### Looking for a crystal with a chosen band gap among crystals that contain fluorine

Among 11 crystals that contain fluorine, I searched for the one whose band gap is 4.764 eV, with a tolerance of 0.050 eV. I calculated the band gap for each candidate in turn using PBE+SOC in SIESTA. The crystal structures used here had already been relaxed with PBE.

The candidates and their known mean atomic mass are given in the following table.

| candidate | structure | mean atomic mass (u) |
|---|---|---|
| BaClF | P4/nmm | 63.93 |
| SrClF | P4/nmm | 47.36 |
| BaSrCl2F2 | Imma | 55.64 |
| KScF4 | I-4m2 | 26.67 |
| KGaF4 | I-4m2 | 30.80 |
| Cs2SnF6 | P-3m1 | 55.39 |
| Ba3SrCl4F4 | I4mm | 59.78 |
| CsTlSnF6 | P3m1 | 63.33 |
| BaSr3Cl4F4 | I4mm | 51.50 |
| Tl2SnF6 | P-3m1 | 71.27 |
| KAlF4 | I-4m2 | 23.68 |

I chose the next candidate based on earlier results for crystals that contain fluorine, where a higher mean atomic mass usually comes with a smaller band gap.

I began the search with KAlF4 and obtained 6.364 eV. Because the result was too high, I looked for a higher mean atomic mass and chose CsTlSnF6 at 63.33 u. I got 4.791 eV. So this is the crystal I was searching for, and I stopped at this point.